**Finding the strain along [001] under uniaxial stress that sets the mean nearest-neighbour distance of RuGe (C2/m)**

This search determines the strain along [001] under uniaxial stress that brings the mean nearest-neighbour distance of RuGe (C2/m) to 2.495 Å (tolerance 0.001 Å). Each run is a PET-OMAD-S calculation in UPET. Runs are available only at -2, -1, 0, +1 and +2 %.

The first run, at 0 %, gives 2.490 Å. Below target. A second point at -1 % is needed to see the direction and gives 2.495 Å. The result matches the target of 2.495 Å within the tolerance, so the search stops after two runs.